# Finding the biaxial strain in the (100) plane at which SrH4O3 (Pmc2_1) attains a chosen volume per atom

At what biaxial strain in the (100) plane does SrH4O3 (Pmc2_1) reach a volume per atom of 9.48 Å³, within 0.02 Å³? I addressed this with a series of PBE+D3(BJ) calculations in VASP 6.6.1. Calculations can be carried out only at the following settings: -1.6, -0.8, 0, +0.8 and +1.6 %.

I started the search at +0.8 %, which gave 9.44 Å³.

Given that stretching a crystal usually gives it more volume, and that the value so far was too low, the appropriate next setting was +1.6 %. At this setting I found 9.54 Å³.

Neither +0.8 % nor +1.6 % brought the result within the tolerance, although these adjacent settings bracket the target of 9.48 Å³. The best of the two is +0.8 %, at 9.44 Å³. By linear interpolation, the target would be met at approximately +1.12 %.